## Finding the biaxial strain in the (110) plane at which BeTe (zinc blende) reaches a target minimum direct gap

Which biaxial strain in the (110) plane gives BeTe (zinc blende) a minimum direct gap of 4.3 eV? We accept results within 0.1 eV. The calculations use VASP 6.6.1 with HSEsol. The atomic positions and cells had been relaxed with PBEsol before these runs. The available settings are 0, +1.2, +2.4 and +3.6 %. Runs at any other setting are not possible.

At 0 %, the first run gives 4.5 eV. The first run already sat at an end of the range and came out too high. So the search can only move in one direction. We try +1.2 % next. It gives 4.3 eV. This meets the target. The search is over after two runs.